## Choice of pressure for a target mean nearest-neighbour distance in Nb2WC3 (P-3m1)

The task in this entry is to find the pressure at which the mean nearest-neighbour distance of Nb2WC3 (P-3m1) comes to 2.2039 Å, with a tolerance of 0.0010 Å. I use PBE in GPAW 26.7.0. I can only run calculations at the following settings: 0, 2.5, 5, 7.5 and 10 GPa.

The first run, at 7.5 GPa, gives 2.1937 Å.
Because pressure usually brings the atoms closer together, a value that is too low tells me which side to search. I choose 5 GPa and obtain 2.1987 Å.
On a straight line through the last two runs the target lies at about 2.4 GPa, so I go to 2.5 GPa, the nearest setting on offer. It gives 2.2040 Å.
With this value inside the tolerance, the search is complete after three runs.